## Ti6NbN7 (R-3m): finding the right pressure for a target mean nearest-neighbour distance

Here's the question. At what pressure does the mean nearest-neighbour distance of Ti6NbN7 (R-3m) reach 2.1078 Å, within 0.0010 Å? We answer it with PBE calculations in the unnamed plane-wave code. We can't pick any setting we like. We can run at 0, 3, 6 and 9 GPa, and only there.

We start at 0 GPa. That gives 2.1287 Å.

So far the value is too high. We know that pressure usually brings the atoms closer together. So the next setting is 6 GPa. It gives 2.1140 Å.

Draw a straight line through the last two runs. It hits the target at about 8.5 GPa. The nearest setting we can use is 9 GPa. There we get 2.1071 Å.

That is within the tolerance. We stop here.